Ionisation energy across films with (10-10) faces that contain oxygen: locating a target value

Which of 12 films with (10-10) faces that contain oxygen reaches an ionisation energy of 4.939 eV, to within 0.090 eV? Candidates are calculated in turn with PBEsol in the unnamed code. The following table collects the mean nearest-neighbour distance of each candidate from earlier calculations.

```
candidate          crystal structure                     film  mean nearest-neighbour distance (Å)
Si5S2O8(10-10)                     –    7 Å, S at the surface                                 1.70
ZrGe2O6(10-10)                 P-31m                   12.7 Å                                 1.87
ZnO(10-10)                  wurtzite                    5.6 Å                                 1.87
AlInCu2O4(10-10)               P-3m1                    8.0 Å                                 1.88
AlAgO2(10-10)               P6_3/mmc                    7.5 Å                                 1.93
Mg3Zn2CdO6(10-10)               P31m                    5.0 Å                                 1.92
K2Ge2Pb2O7(10-10)                P-3                   10.0 Å                                 1.96
WTeO6(10-10)                     R-3                    4.4 Å                                 1.84
AlInO3(10-10)               P6_3/mmc                    5.6 Å                                 1.89
Mg3ZnO4(10-10)                     –  12 Å, Zn at the surface                                 1.99
CdO(10-10)                  wurtzite                    9.4 Å                                 2.12
LaYO3(10-10)                     R32                    6.9 Å                                 2.19
```

For films with (10-10) faces that contain oxygen, earlier results link a larger mean nearest-neighbour distance with a lower ionisation energy in most cases, which indicates where to look next.

Si5S2O8(10-10) comes first and gives 6.578 eV.

The value is too high, which points to a larger mean nearest-neighbour distance. The next candidate, AlInCu2O4(10-10) at 1.88 Å, gives 4.920 eV.

This is the crystal that matches 4.939 eV, found after two runs.